From a set of 13 chlorine-doped crystals that contain carbon, a crystal with a substitution energy of 2.37 eV, within 0.10 eV, is to be found. For this, SevenNet-l3i5 calculations in SevenNet are carried out on one candidate after another. The following table gives, for each candidate, the change in volume per atom taken from earlier calculations.

```
candidate   crystal structure                      defect  change in volume (%)
TiC                 rock salt  Cl-doped, cell of 54 atoms                 1.255
Zr2InC               P6_3/mmc  Cl-doped, cell of 32 atoms                 1.288
Ta3Nb3B4C2              P-3m1  Cl-doped, cell of 36 atoms                 2.375
Ti4C3N                   R-3m  Cl-doped, cell of 32 atoms                 2.256
La6In2CO               P4/mmm  Cl-doped, cell of 40 atoms                 2.473
Hf2CN                  P4/mmm  Cl-doped, cell of 32 atoms                 2.678
Hf3TaC4                  R-3m  Cl-doped, cell of 32 atoms                 1.903
Zr2NbCN2                 Imm2  Cl-doped, cell of 30 atoms                 2.695
TiTa3C4                 Pm-3m  Cl-doped, cell of 32 atoms                 1.773
Zr3CN2                 I4/mmm  Cl-doped, cell of 30 atoms                 2.313
Y2CO                     R-3m  Cl-doped, cell of 28 atoms                 3.348
TaC                 rock salt  Cl-doped, cell of 32 atoms                 2.014
Al6C3N2                  R-3m  Cl-doped, cell of 33 atoms                 4.666
```

For chlorine-doped crystals that contain carbon, the substitution energy is mostly higher where the change in volume per atom is larger, according to earlier results. This relation informs the selection.

The first crystal taken up is Cl-doped TiC, and its substitution energy is found to be -0.52 eV.

This is below the target, so a crystal with a larger change in volume per atom is taken next. The choice is Cl-doped Y2CO, whose change in volume per atom is 3.348 %, and it gives 2.90 eV.

Joining the last two results by a straight line places the target near a change in volume per atom of 3.024 %. Among the candidates left, Cl-doped Zr2NbCN2 (2.695 %) is the closest, and its calculation yields 2.34 eV.

This crystal is therefore the one sought, and the search ends here.